**Search over pressure for a target lattice parameter c in LaAlO3 (R-3c)**

Objective: a lattice parameter c of 12.983 Å ± 0.004 Å for LaAlO3 (R-3c), reached by adjusting the pressure. Method: PBEsol, run in VASP. No settings other than 0, 1.5, 3 and 4.5 GPa can be run.

Run 1 at 0 GPa: 13.045 Å. The result so far is too high, and pressure usually shortens the lattice parameters. On that basis the search continues with 1.5 GPa, which returns 13.014 Å.

A straight line through the two latest points meets the target near 3.0 GPa, so 3 GPa is chosen. Result: 12.984 Å. This is within tolerance of the target, and the search ends.